At which pressure does the mean nearest-neighbour distance of Na2O (antifluorite) reach 2.316 Å, within 0.008 Å? Calculations with PBE+D3 in CP2K should answer this. The available settings are 0, 5, 10 and 15 GPa, and no others.

Run one is at 10 GPa and yields 2.270 Å.

So far the result is too low. We know that pressure usually brings the atoms closer together. That points to 0 GPa, which gives 2.386 Å.

Going by a straight line through the last two results, the target should be near 6.0 GPa. At 5 GPa, the nearest setting, we get 2.319 Å.

That matches 2.316 Å within the tolerance, so no more runs are needed.